**Setting the volume per atom of TaC (rock salt) through the share of Ta replaced by Hf**

Here is the question. At which share of Ta replaced by Hf does the volume per atom of TaC (rock salt) reach 12.2 Å³, within 0.1 Å³? We answer it with PBE calculations in ABINIT. There are runs at 0, 25, 50, 75 and 100 %. Those are the only settings we can use.

We start at 100 %. The result is 12.6 Å³.

With the extreme setting yielding an excessive value in the first run, the remaining candidates all lie on a single side. The subsequent calculation at 75 % returns 12.2 Å³.

That result falls inside the tolerance. The search ends here, with two runs in total.